### Search for a target effective hole mass among crystals of three elements

The aim is to identify, among 11 crystals of three elements, a crystal whose effective hole mass is 1.646 mₑ to within 0.100 mₑ. Candidates are calculated one after another with rVV10 using VASP. Each candidate's band gap has already been calculated. The values are given in the table below.

| candidate | structure | band gap (eV) |
|---|---|---|
| Pb4SO3 | Pm | 1.31 |
| HfGeN2 | R-3m | 0.40 |
| H6Se4C13 | P-1 | 1.46 |
| Hf3SeS5 | R3 | 0.90 |
| Si2CO6 | C2 | 5.90 |
| TlPbI3 | cubic perovskite | 1.28 |
| MgSnO2 | P4mm | 1.50 |
| ZnPbSe2 | P6_3mc | 0.55 |
| ThCaBr6 | Pmma | 2.09 |
| H9C14I | Pnma | 2.41 |
| Ge4SeS3 | R3m | 0.51 |

The choice of candidate is guided by earlier results for crystals of three elements: where the band gap is larger, the effective hole mass is mostly larger as well. HfGeN2 is taken first. Its effective hole mass comes out as 0.256 mₑ. Since the result is below target, H9C14I is chosen for its larger band gap of 2.41 eV. It gives 2.781 mₑ. A straight line through the last two results puts the target at a band gap of about 1.51 eV. Of the remaining candidates, MgSnO2 comes nearest (1.50 eV) and gives 1.709 mₑ. This crystal is the one that was sought, and the search ends here.